Search over thickness of a film with (100) faces for a chosen mean nearest-neighbour distance of Al4InSb4P (I-4)

The task is to find the thickness of a film with (100) faces at which Al4InSb4P (I-4) has a mean nearest-neighbour distance of 2.59 Å, to within 0.01 Å. I use PBEsol in VASP for the runs. Runs are possible at 4.8, 9.6, 14.4 and 19.2 Å, and at no settings outside this list.

I start at 14.4 Å, which gives 2.57 Å. This is too low. To learn which way to move, I run a second point at 19.2 Å, which gives 2.56 Å. The last step went the wrong way, so I run at 9.6 Å, on the other side. It gives 2.59 Å. This result is close enough to the target of 2.59 Å, and I end the search after three runs.